The task: find, among 11 sheets that contain oxygen, a crystal whose ionisation energy is 6.47 eV, within 0.06 eV. Each candidate gets its own LDA calculation in GPAW 26.7.0. Before these calculations, we relax the crystal structures with rev-vdW-DF2. The next table collects the band gap for each candidate, as found in earlier calculations.

```
candidate          form  band gap (eV)
HfSnO3         2 layers           2.53
Sn2PbO3    single layer           2.57
TiGeO3     single layer           1.80
WO2            3 layers           1.12
BiIO       single layer           1.42
MgPbO2         4 layers           1.93
GeSiO3     single layer           4.22
MoBr2O2    single layer           0.92
MoO3           3 layers           1.48
PbHClO     single layer           3.21
SnO            2 layers           2.04
```

For sheets that contain oxygen, earlier results link a larger band gap to a lower ionisation energy in most cases. We let this steer the search. We start with TiGeO3, whose ionisation energy comes out at 5.93 eV. That is too low, so we turn to a crystal with a smaller band gap: BiIO, with 1.42 eV. It gives 6.50 eV. With this crystal the search is complete after two runs, since it is the one we are looking for.